**The pressure at which GaBPN (P3m1) reaches a target lattice parameter c**

For GaBPN (P3m1), we search for the pressure at which the lattice parameter c equals 5.265 Å within 0.006 Å. All runs use PBE in Quantum ESPRESSO 7.5. The set of possible settings consists of 0, 5, 10 and 15 GPa and nothing in between.

At 0 GPa, the first calculation yields 5.393 Å. We know that pressure usually shortens the lattice parameters. With the current value too high, this points to 5 GPa, which yields 5.345 Å. Through the last two results, a straight line hits the target near 13.3 GPa. At 15 GPa, the nearest setting we can use, we get 5.266 Å. We accept this result, since it falls within the tolerance around the target 5.265 Å. The search ends after three runs.